Among 13 crystals that contain gallium, the search looks for a band gap of 0.61 eV, within 0.10 eV. Each candidate is calculated in turn with r2SCAN in the unnamed code.

Known volume per atom of the candidates, from earlier calculations, is listed below.

\begin{tabular}{lrr}
\hline
candidate & structure & volume per atom (Å³) \\
\hline
GaIn4N5 & R-3m & 12.0 \\
AlGaAsN & P222\_1 & 16.1 \\
Ga2CdO4 & spinel & 11.4 \\
GaInAs2 & R-3m & 20.9 \\
Ga3AlN4 & Amm2 & 11.6 \\
GaIn2As2P & P3m1 & 25.7 \\
GaSe & zinc blende & 28.4 \\
Ga3InSb2P2 & R3m & 25.8 \\
LuAlGa2O6 & Cm & 11.8 \\
Al3Ga2InP6 & P3m1 & 21.3 \\
Ti2GaNi2P & R3m & 14.3 \\
Al3Ga2InN6 & P31m & 11.5 \\
Ga2SbP & R-3m & 20.1 \\
\hline
\end{tabular}

Guide for crystals that contain gallium, from earlier results: a larger volume per atom mostly comes with a smaller band gap.

Ga2SbP is run first and yields 0.00 eV. Too low. Next comes AlGaAsN, with a smaller volume per atom of 16.1 Å³, giving 0.00 eV. To bring the value up, GaIn4N5 follows, whose volume per atom of 12.0 Å³ is smaller. Result: 0.68 eV. This crystal is the one looked for, found after three runs.